This search asks which biaxial strain in the (0001) plane gives TiSiO4 (P6_3mc) a minimum direct gap of 4.543 eV, to within 0.007 eV. Each step is an r2SCAN calculation in VASP. All calculations start from crystal structures that PBEsol has already relaxed. Each candidate setting must come from this list: -0.5, 0, +0.5 and +1 %.

At 0 %, the calculation returns 4.591 eV.

This exceeds the target. A second setting, +1 %, tells us more: it gives 4.525 eV.

Fitting a straight line to the last two runs, we expect the target at about +0.73 %. The run at +0.5 %, the nearest setting, returns 4.559 eV.

Neither +0.5 % nor +1 % hits the target within the tolerance, although these neighbouring settings bracket 4.543 eV. The closest result belongs to +0.5 %, at 4.559 eV. Drawing a straight line between the two gives an estimate of about +0.74 % for where the target lies.